Among 11 crystals of the CsCl type, a crystal with an elastic constant C11 of 118 GPa, within 8 GPa, is sought. The candidates are calculated individually with r2SCAN in the unnamed code.

The mean nearest-neighbour distance of each candidate is known from earlier calculations and is listed below.

```
candidate  mean nearest-neighbour distance (Å)
ZnCu                                     2.528
CdPd                                     2.804
ZrCu                                     2.825
NiGe                                     2.542
LiLu                                     3.139
FeMo                                     2.613
SrCd                                     3.499
MgSc                                     3.116
ZnAu                                     2.727
TiCo                                     2.587
ZnAg                                     2.719
```

Among crystals of the CsCl type, a larger mean nearest-neighbour distance has in earlier results mostly gone together with a lower elastic constant C11. The search makes use of this tendency.

Calculation begins with LiLu, which gives 54 GPa. The result is too low, so a crystal with a smaller mean nearest-neighbour distance is taken next: CdPd, with a mean nearest-neighbour distance of 2.804 Å. It gives 122 GPa. This candidate satisfies the target within the tolerance, which completes the search after two runs.